Which of 15 crystals of two elements has a maximum zone-centre phonon frequency without LO shift of 901.7 cm⁻¹, within 20.0 cm⁻¹? We calculate the maximum zone-centre phonon frequency without LO shift one candidate at a time with PET-OMAD-S in UPET.

Earlier calculations give the volume per atom of each candidate, listed below.

```
candidate   structure  volume per atom (Å³)
Ba3Si2       P4_32_12                  32.0
WO3         ReO3 type                  13.8
GeSn        NiAs type                  23.6
SiO2         P4_2/mnm                   7.9
In2Cu          I4/mcm                  19.2
FeSe2            Pnnm                  15.9
PdTe        NiAs type                  21.1
Rb3As        P6_3/mmc                  41.8
AgW2             Fmmm                  16.0
MgPd3      Cu3Au type                  14.9
Al2S3            R-3c                  17.1
Hf2Hg          I4/mmm                  21.0
Si5Ge3          P-43m                  20.9
GaRh            P2_13                  13.8
NaF         rock salt                  12.6
```

We are guided by a trend from earlier results for crystals of two elements: a larger volume per atom mostly comes with a lower maximum zone-centre phonon frequency without LO shift.

The first result, for AgW2, is 182.4 cm⁻¹. The value is too low, and NaF, having a smaller volume per atom of 12.6 Å³, is therefore examined. It gives 236.6 cm⁻¹. Since the value falls short, we try SiO2, whose volume per atom is smaller at 7.9 Å³. It gives 911.3 cm⁻¹. This is the crystal we were after, which completes the search.